Setting the mean nearest-neighbour distance of Mg2ZnO3 (P-3m1) by varying the strain along [0001] under uniaxial stress

The target is a mean nearest-neighbour distance of 2.109 Å for Mg2ZnO3 (P-3m1), with a tolerance of 0.001 Å. The setting to be varied is the strain along [0001] under uniaxial stress. All runs use PBEsol in GPAW. The choice of setting is limited. A run can be made at -3, -2, -1 and 0 % only.

A first calculation at −3 % yields 2.098 Å.

The current value is too low. We recall that stretching a crystal usually moves its atoms apart. This points to −2 % as the next setting, and the calculation gives 2.101 Å.

On a linear estimate, the target lies at about +0.7 %. The nearest setting we can use is 0 %. There the value is 2.109 Å.

This is within the tolerance. No further run is needed.

All runs are collected in the following table. They appear in the order of calculation.

| strain (%) | mean nearest-neighbour distance (Å) |
|---|---|
| −3 | 2.098 |
| −2 | 2.101 |
| 0 | 2.109 |